For 12 crystals that contain ruthenium, the question is which one reaches a density of states near the Fermi level of 0.42 states/eV per atom within 0.04 states/eV per atom. One candidate after another is calculated with PBEsol, using SIESTA 5.4.2. The crystal structures were relaxed beforehand with r2SCAN. The mean atomic mass is already known for every candidate and is listed below.

| candidate | structure | mean atomic mass (u) |
|---|---|---|
| TiRuCN | P6_3mc | 43.7 |
| TiTaRu2 | P4/mmm | 107.7 |
| Al4NiRu | R-3m | 44.6 |
| TiAl2Ru3 | P4/mmm | 67.5 |
| Ca2ZrRuO6 | P4/mmm | 36.8 |
| TiTaCo3Ru3 | P4mm | 88.6 |
| PtRu | WC type | 148.1 |
| NiRu5 | P-6m2 | 94.0 |
| AlRu3 | Immm | 82.5 |
| Ru2Si | P6_3/mmc | 76.7 |
| Sr2TiRuO6 | P4/mmm | 42.0 |
| BaRu2O6 | P-31m | 48.4 |

Guided by earlier results for crystals that contain ruthenium, in which a higher mean atomic mass mostly came with a higher density of states near the Fermi level, the search picks its candidates accordingly.

The search starts with BaRu2O6, whose density of states near the Fermi level is found to be 0.57 states/eV per atom. Because the last result is too high, Ca2ZrRuO6 is chosen next for its lower mean atomic mass, 36.8 u. It yields 0.33 states/eV per atom. A linear estimate puts the target at a mean atomic mass of about 41.1 u. Of the remaining crystals, Sr2TiRuO6 is nearest, at 42.0 u, and it yields 0.38 states/eV per atom. With this value inside the tolerance, the search is complete after three runs.